The search concerns which of 10 elemental crystals has a transverse speed of sound of 2.013 km/s to within 0.060 km/s. Candidates are evaluated one by one using PET-OMat-S in UPET 0.3.1.

The volume per atom of each candidate, as known from earlier calculations, is listed in the following table.

| candidate | volume per atom (Å³) |
|---|---|
| Tl (hcp) | 31.53 |
| Ag (hcp) | 17.85 |
| Sb (Pm-3m) | 29.63 |
| Cu (hcp) | 11.81 |
| Mg (C2/m) | 22.73 |
| Hf (hcp) | 22.41 |
| Ge (I4_1/amd) | 19.35 |
| Li (hcp) | 20.11 |
| Te (P3_121) | 35.18 |
| Bi (Pm-3m) | 35.26 |

Among elemental crystals, a lower transverse speed of sound has mostly been found together with a larger volume per atom in earlier work. The selection is guided accordingly.

The search begins with Hf, for which a transverse speed of sound of 2.102 km/s is calculated.

Since this result is too high, a crystal with a larger volume per atom is selected next: Sb, with 29.63 Å³, which gives 2.039 km/s.

This crystal is therefore the one sought, and the search was ended after two runs.